# Target lattice parameter c for ZnSnO2 (Pm) and the share of O replaced by N that yields it

This entry searches for the share of O replaced by N at which ZnSnO2 (Pm) has a lattice parameter c of 5.2658 Å, within 0.0100 Å. All runs use MACE-MPA-0 in MACE. Runs are available only at 0, 6.25, 12.5 and 25 %.

Starting at 25 % gives 5.1169 Å.

The first run used the setting at the end of the range, and its value was too low. Only settings on one side remain. The next run uses 12.5 % and gives 5.2062 Å.

A straight line through the two latest runs meets the target at about 4.2 %. At 6.25 %, the nearest setting, the run gives 5.2611 Å.

This meets the target of 5.2658 Å. No further runs.

Each run from the text above is listed here in the order it was done.

| share replaced (%) | c (Å) |
|---|---|
| 25 | 5.1169 |
| 12.5 | 5.2062 |
| 6.25 | 5.2611 |